Screening elemental crystals by shear modulus

Among 13 elemental crystals, we look for one whose shear modulus is 33 GPa, to within 3 GPa. Each candidate is calculated in turn with MEAM, using LAMMPS 22 Jul 2025. Earlier calculations give the mean nearest-neighbour distance of every candidate. These values are collected in the following table.

| candidate | mean nearest-neighbour distance (Å) |
|---|---|
| Pd (hcp) | 2.741 |
| Li (fcc) | 3.109 |
| Nb (bcc) | 2.860 |
| Si (diamond) | 2.350 |
| C (P6_3/mmc) | 1.520 |
| Li (hcp) | 3.108 |
| Mg (hcp) | 3.191 |
| Mg (R-3m) | 3.193 |
| Mg (fcc) | 3.201 |
| Co (Fd-3m) | 2.434 |
| Zr (P6/mmm) | 3.001 |
| Pd (P6_3/mmc) | 2.745 |
| Cu (fcc) | 2.555 |

The choice is guided by what earlier results show for elemental crystals: a larger mean nearest-neighbour distance usually comes with a lower shear modulus.

Starting with Mg (R-3m), we find a shear modulus of 19 GPa. Since the value is too low, the next candidate is Li (hcp), with a smaller mean nearest-neighbour distance of 3.108 Å. Its result is 5 GPa. Against expectation, Li (hcp) ends up further from the target. The mean nearest-neighbour distance is a guide, not a law, and the search continues. Since the value is too low, the next candidate is Nb, with a smaller mean nearest-neighbour distance of 2.860 Å. Its result is 32 GPa. Since the result is within the tolerance, the search has found its crystal.